The aim is to find the strain along [001] under uniaxial stress at which the minimum optical phonon frequency of NiSi2 (fluorite) reaches 318.2 cm⁻¹, to within 0.6 cm⁻¹. This is determined from calculations with r2SCAN in VASP 6.6.1. The settings open to calculation are limited to -1.5, 0, +1.5 and +3 %.

A first run at 0 % yields 319.6 cm⁻¹. This is too high, and a single run does not show which way to move, so a second run is made at -1.5 %. It gives 319.8 cm⁻¹. This moved away from the target. A run on the other side, at +1.5 %, gives 316.4 cm⁻¹. No available setting reaches 318.2 cm⁻¹ within the tolerance. The adjacent settings 0 % and +1.5 % give results on either side of it. Setting 0 % is the closer, with 319.6 cm⁻¹, and a linear estimate between the two gives about +0.7 %.